Our target is a minimum direct gap of 1.811 eV for HfPtGe (half-Heusler), within 0.009 eV, and the setting to vary is the strain along [001] under uniaxial stress. Each run is an HSE06@PBE calculation in GPAW. The crystal structures had already been relaxed with PBEsol before these calculations were made. The calculations can only be run at a fixed set of settings, however: 0, +0.8, +1.6 and +2.4 %.

The first run, at +1.6 %, gives 1.877 eV.

So far the value is too high, and with a single run there is no telling which direction helps. At +0.8 %, the second run gives 1.935 eV.

On a straight line through the last two points, the target falls at about +2.51 %. The closest setting we can use is +2.4 %, and it yields 1.810 eV.

The result is within the tolerance, so the search finishes after three runs.